At what share of N replaced by P does YN (rock salt) attain a shear modulus of 80 GPa, to within 3 GPa? Calculations with PBE in VASP are used to answer this. Within this study, a crystal can be evaluated at 0, 25, 50, 75 and 100 % only.

The search begins at 0 %, where the result is 121 GPa.
The initial calculation was made at an extreme setting and produced a value above the target. This leaves only settings on one side, and the search proceeds to 50 %, for which the result is 78 GPa.
This is within the tolerance around the target, and no further runs are needed. The search required two runs in total.
Interpolated between the runs, the setting that gives exactly 80 GPa lies near 47.7 %.